## Screening crystals of space group R3m that contain phosphorus for a specified volume per atom

Problem: 10 crystals of space group R3m that contain phosphorus are candidates for a volume per atom of 28.15 Å³, within 0.30 Å³. We calculate them one by one with r2SCAN in VASP.

The table below lists the mean atomic mass of each candidate, known in advance.

| candidate | mean atomic mass (u) |
|---|---|
| MgSnAsP | 62.2 |
| Al2In3AsP4 | 59.7 |
| CdSnAsP | 84.3 |
| Ga4As2PN | 59.2 |
| Ga2AsP | 61.3 |
| Al4As2PN | 37.8 |
| AlIn4As3P2 | 77.3 |
| In4As2PN | 81.8 |
| In5SbAsP3 | 86.4 |
| AlIn4P5 | 64.1 |

Guide: in earlier results for crystals of space group R3m that contain phosphorus, the volume per atom is mostly larger where the mean atomic mass is higher. The first candidate is In4As2PN, with a volume per atom of 24.39 Å³. The result is below the target, so we move to a higher mean atomic mass and take In5SbAsP3, at 86.4 u. Result: 28.05 Å³. This is the one looked for. It agrees with 28.15 Å³ within the tolerance.